Finding the pressure that gives BN (P-6m2) the wanted mean nearest-neighbour distance

We look for the pressure that gives BN (P-6m2) a mean nearest-neighbour distance of 1.4430 Å, within 0.0005 Å. Each run is an rVV10 calculation in the unnamed code. Only the settings 0, 2, 4 and 8 GPa can be used for the runs.

The search starts at 0 GPa, with a result of 1.4528 Å. With 2 GPa we get 1.4501 Å. We chose this setting because the last value was too high and pressure usually brings the atoms closer together. A straight line through the last two runs reaches the target at about 7.3 GPa. The nearest available setting is 8 GPa. It gives 1.4431 Å. This lies within the tolerance. The search took three runs.

All runs are collected in the following table, in the order in which they were made.

<table>
<tr><th>pressure (GPa)</th><th>mean nearest-neighbour distance (Å)</th></tr>
<tr><td>0</td><td>1.4528</td></tr>
<tr><td>2</td><td>1.4501</td></tr>
<tr><td>8</td><td>1.4431</td></tr>
</table>